Maximum zone-centre phonon frequency without LO shift across crystals of four elements and the search for a target value

We want to find, among 9 crystals of four elements, one with a maximum zone-centre phonon frequency without LO shift of 615.79 cm⁻¹, give or take 20.00 cm⁻¹. I calculate the maximum zone-centre phonon frequency without LO shift with MACE-MPA-0 in MACE 0.3.16 for one candidate after the other. From earlier calculations, the volume per atom of each candidate is already known. Here they are:

\begin{tabular}{lrr}
\hline
candidate & structure & volume per atom (Å³) \\
\hline
Sr2LaTaN4 & C2/m & 15.846 \\
Cd2PbSeS2 & P3m1 & 30.135 \\
YSc2AlO6 & P4/mmm & 13.198 \\
SrAlGaTe4 & I222 & 34.232 \\
Al3Ga2As4P & Imm2 & 22.950 \\
NiPtSiGe & P2\_1/m & 14.557 \\
Li2NiAuO4 & I-4m2 & 9.860 \\
Na2NbAgO4 & P-6m2 & 14.543 \\
ZrSnPb2O6 & P4mm & 14.752 \\
\hline
\end{tabular}

In earlier results for crystals of four elements, the ones with a larger volume per atom were mostly the ones whose maximum zone-centre phonon frequency without LO shift was lower, and that guided the order of the search. Starting with SrAlGaTe4, the result was 292.44 cm⁻¹. The result lies below the target. The next candidate was Al3Ga2As4P, with a smaller volume per atom of 22.950 Å³, and it gave 389.82 cm⁻¹. Too low, so the search moved to a smaller volume per atom. The next candidate, YSc2AlO6 with 13.198 Å³, gave 603.64 cm⁻¹. Since that is close enough to 615.79 cm⁻¹, this crystal is the one the search was meant to find, and the search ends after three runs.